Task: find the biaxial strain in the (110) plane at which the volume per atom of BaZrO3 (cubic perovskite) reached 15.815 Å³, within 0.020 Å³. Calculations were run with CHGNet 0.3.0 in the chgnet package. The runs were limited to 0, +0.8, +1.6 and +2.4 %. No other settings were possible.

The first run, at 0 %, gave 15.402 Å³. Result too low. Because stretching a crystal usually gives it more volume, the search moved to +1.6 %, which returned 15.671 Å³. From a straight line through the last two points, the target lay at about +2.46 %. At +2.4 %, the nearest available setting, the result was 15.806 Å³. The result lay within the tolerance, so the search stopped there.